The question is which biaxial strain in the (001) plane brings the strain normal to the plane of C (diamond) to 0.519 %, within 0.050 %. Calculations with PBEsol in Quantum ESPRESSO 7.5 answer it. The available settings are limited to -2, -1, +1 and +2 %.

Starting at −1 %, the calculation gives 0.263 %. A crystal that is stretched in a plane usually gets thinner across it. With the value too low, the next run uses −2 % and gives 0.529 %. The target was 0.519 %. This result is within tolerance, and the search stops here.